## A search among crystals of four elements for a given bulk modulus

Among 11 crystals of four elements, the target is a bulk modulus of 101.42 GPa to within 7.00 GPa. Calculations use PET-OMat-S in UPET and treat one candidate at a time.

Earlier calculations already provide the mean nearest-neighbour distance for each candidate. These values are:

```
candidate   structure  mean nearest-neighbour distance (Å)
HfPt2SnS8        C2/m                                2.444
Al4In2P5N          Cm                                2.269
Y2MnFePb2       P-4m2                                2.943
HfTi4C2N3        Imm2                                2.145
LiMgPtSn        F-43m                                2.808
Mg2HgTe2Se      I-4m2                                2.733
Hf5PCN3            Cm                                2.251
TiNbAl2Co4     P4/mmm                                2.551
YCr2BiO6           R3                                2.105
Ba2CaTeO6       Fm-3m                                2.202
MgCo2Sn2S2       C2/m                                2.408
```

Earlier results show a trend for crystals of four elements. Those whose mean nearest-neighbour distance is larger mostly have a lower bulk modulus, and this guides the selection. Candidate 1, Y2MnFePb2, yields 64.83 GPa. To bring the value up, LiMgPtSn is chosen for its smaller mean nearest-neighbour distance of 2.808 Å. It yields 83.67 GPa. A linear estimate from the last two results points to a mean nearest-neighbour distance near 2.681 Å. The closest remaining candidate is Mg2HgTe2Se, at 2.733 Å, with 36.93 GPa. Against expectation, Mg2HgTe2Se moves the result away from the target. The mean nearest-neighbour distance is therefore not the only factor, and further candidates follow. Since the value is below the target, the next candidate has a smaller mean nearest-neighbour distance: HfPt2SnS8 at 2.444 Å, giving 42.03 GPa. That is too low, so a crystal with a smaller mean nearest-neighbour distance comes next: Ba2CaTeO6, with a mean nearest-neighbour distance of 2.202 Å. It gives 103.79 GPa. The search therefore ends: this is the crystal sought.